Target: a band gap of 0.841 eV, within 0.040 eV, among 10 crystals that contain molybdenum. Each candidate is calculated separately with TPSS in VASP. All structures had been relaxed with r2SCAN+D3(BJ) before these calculations. The mean atomic mass of each candidate is already known:

| candidate | structure | mean atomic mass (u) |
|---|---|---|
| WMo3S12 | P4 | 54 |
| WMoS6 | P4cc | 59 |
| WMo3S8 | Imm2 | 61 |
| Mo2N | R-3m | 69 |
| MoSeS | R3m | 69 |
| W3MoS12 | P4 | 65 |
| ReMo3Se4S4 | Pm | 77 |
| MoS3 | P4/ncc | 48 |
| Ta2MoSe4S2 | P3m1 | 93 |
| NbMo2Se3S3 | P3m1 | 69 |

The selection uses a trend seen in earlier results for crystals that contain molybdenum: a higher mean atomic mass mostly comes with a smaller band gap.

WMo3S12 is taken first. Result: 0.933 eV.

Above target, so the next choice is WMoS6, with a higher mean atomic mass of 59 u. It yields 0.941 eV.

The rule fails for WMoS6, whose result is further from the target. The mean atomic mass is not all that counts. Since the result exceeds the target, the search turns to WMo3S8, whose mean atomic mass is higher, at 61 u. Its result is 0.917 eV.

The value is above the target. The next candidate, W3MoS12, has a higher mean atomic mass (65 u) and gives 0.876 eV.

With a deviation from 0.841 eV inside the tolerance, this crystal is the one sought.